### Control of mean nearest-neighbour distance in Rb5Br2Cl3 (Immm) by biaxial strain in the (001) plane

The objective is a mean nearest-neighbour distance of 3.294 Å for Rb5Br2Cl3 (Immm), to within 0.001 Å, by adjusting the biaxial strain in the (001) plane. Each run is a PBEsol calculation in GPAW 26.7.0. Calculations are available only at the following settings: -0.5, 0, +0.5 and +1 %.

The first run, at 0 %, gives 3.286 Å.

At this stage the result is too low. It is known that stretching a crystal usually moves its atoms apart. The search therefore moves to +1 %, where the value is 3.296 Å.

As the runs at 0 % and +1 % bracket the target, +0.5 % is tried next. It gives 3.291 Å.

The target of 3.294 Å lies between the results for the neighbouring settings +0.5 % and +1 %, but neither result is within the tolerance. The closest is +1 %, with 3.296 Å. A straight line between the two results reaches the target at about +0.80 %.